At which strain along [1-100] under uniaxial stress does the density of HfSnSeS3 (P3m1) equal 5.67 g/cm³, within 0.01 g/cm³? The question is answered by rev-vdW-DF2 calculations in VASP. The setting can take only the values -1.2, 0, +1.2 and +2.4 %, and no others are available for calculation.

The initial run is made at 0 % and gives 5.64 g/cm³. At this stage the result was too low. It is known that stretching a crystal usually lowers its density. Accordingly, the search moved to -1.2 %, where the calculated value was 5.67 g/cm³. This result lies within the tolerance, and the search ended.